Finding the share of Cl replaced by Br that gives LiCl (rock salt) the wanted band gap

For LiCl (rock salt), the band gap should come to 6.82 eV, within 0.07 eV, and the task is to find the share of Cl replaced by Br that does this. Calculations are made with r2SCAN in the unnamed plane-wave code. Runs are possible only at the following settings: 0, 25, 50, 75 and 100 %.

I start at 50 %, which gives 6.45 eV.

That is too low. With one run it is not yet clear which way to go, so a second run is made at 0 %. It gives 7.29 eV.

A straight line through the last two runs reaches the target at about 28 %. The nearest available setting is 25 %, which gives 6.85 eV.

The target of 6.82 eV is now met within the tolerance, so the search ends after three runs.